Sought: a crystal among 12 crystals of three elements with a minimum direct gap of 6.721 eV, to within 0.100 eV. Calculations use PBE0@PBE in GPAW, one candidate after another. Geometries come from a prior relaxation with PBE+D3(BJ).

The mean atomic mass of each candidate is already known:

| candidate | structure | mean atomic mass (u) |
|---|---|---|
| Bi3SbS6 | R-3m | 94.1 |
| Ga4TeSe3 | P3m1 | 80.4 |
| Zn2BrCl3 | P3m1 | 52.8 |
| GeSnF8 | C2/m | 34.3 |
| Hf5Se2S8 | P-3m1 | 87.1 |
| Mg4AsI5 | I4/mmm | 80.7 |
| W4Se7S | P3m1 | 110.0 |
| GaInSe2 | P6_3mc | 85.6 |
| Ag3AuI4 | P3m1 | 128.5 |
| Al3Ga5S8 | P3m1 | 42.9 |
| Zr2Br5Cl3 | P1 | 68.8 |
| Sn4Se5S3 | P3m1 | 80.5 |

For crystals of three elements, earlier results show that the minimum direct gap is mostly smaller when the mean atomic mass is higher, so the next candidate is chosen with that in mind.

First up is Ag3AuI4, with a result of 2.593 eV. Too low, so the search moves to a lower mean atomic mass. Zr2Br5Cl3, at 68.8 u, gives 5.002 eV. That is too low, so a crystal with a lower mean atomic mass comes next: Al3Ga5S8, with 42.9 u. It gives 3.605 eV. Against expectation, the value for Al3Ga5S8 moves off target. Other factors besides mean atomic mass play a part, and the search goes on. Since the value is too low, GeSnF8 follows, with its lower mean atomic mass of 34.3 u. The result is 6.747 eV. It is therefore the crystal that was sought, and no further candidates need checking.